We want to find the strain along [001] under uniaxial stress at which MnO2 (Pnnm) has a volume per atom of 9.133 Å³, give or take 0.005 Å³. To do so, we run calculations with PBEsol in VASP 6.6.1. The calculations can only be carried out at a fixed set of settings, namely 0, +1, +2 and +3 %.

A first calculation at 0 % yields 9.030 Å³. It is known that stretching a crystal usually gives it more volume. Because the result obtained so far is too low, the next run uses +1 %, and it yields 9.060 Å³. Drawing a straight line through the two most recent results points to about +3.4 %. We take the closest setting, +3 %, and get 9.132 Å³. With this, the target of 9.133 Å³ is met within the tolerance, and no further runs are needed.